### Screening crystals that contain tin for a given band gap

Using r2SCAN+rVV10 in VASP 6.6.1, we calculate the band gap of 12 crystals that contain tin one by one until a value of 1.68 eV, within 0.10 eV, is found. The calculations start from structures previously relaxed with PBE.

For each candidate, the mean atomic mass is available in advance, as listed below.

\begin{tabular}{lrr}
\hline
candidate & structure & mean atomic mass (u) \\
\hline
GeSnO4 & C2 & 42.6 \\
Sn5As3 & R3m & 102.3 \\
SiGeSn2S8 & C2 & 49.6 \\
GeSn4C3 & P-43m & 72.9 \\
Pt4Si3Sn3 & P-6m2 & 122.1 \\
InSn3 & Cu3Au type & 117.7 \\
HfSnS4 & Cmmm & 70.9 \\
TiSnPb2O6 & Amm2 & 67.7 \\
SnSiO4 & C2 & 35.1 \\
HfTi2Ni3Sn3 & Imm2 & 89.6 \\
Si3Sn & R3 & 50.7 \\
TaGeSnC & Pmm2 & 96.1 \\
\hline
\end{tabular}

Earlier results for crystals that contain tin link a higher mean atomic mass to a smaller band gap in most cases, and the candidates are chosen accordingly.

We start with Sn5As3, which gives 0.00 eV. The value is too low. We therefore turn to TiSnPb2O6, whose mean atomic mass is lower at 67.7 u, and obtain 2.13 eV. A straight line through the two most recent results meets the target at a mean atomic mass near 75.0 u. The nearest remaining candidate, GeSn4C3 with 72.9 u, gives 0.00 eV. Since the result falls short of the target, the next candidate has a lower mean atomic mass. This is HfSnS4 (70.9 u), which gives 0.00 eV. No untried candidate has a mean atomic mass in the interval from 67.7 u to 70.9 u, which is where the results and the search rule locate the wanted crystal. The search therefore stops here. The nearest result was that of TiSnPb2O6, 2.13 eV.